**Ag3Sb (Cu3Au type): determination of the pressure that yields a specified density**

Calculations with LDA in VASP were used to establish at which pressure the density of Ag3Sb (Cu3Au type) comes to 11.05 g/cm³, with a tolerance of 0.07 g/cm³. Calculations are available only at 0, 5, 10, 15 and 20 GPa.

At 0 GPa, the first calculation yielded 10.29 g/cm³. Because pressure raises the density, a result that is too low indicates on which side the next setting lies. 10 GPa was therefore run, giving 11.05 g/cm³. The required value of 11.05 g/cm³ is reproduced within the tolerance. No further settings were tried.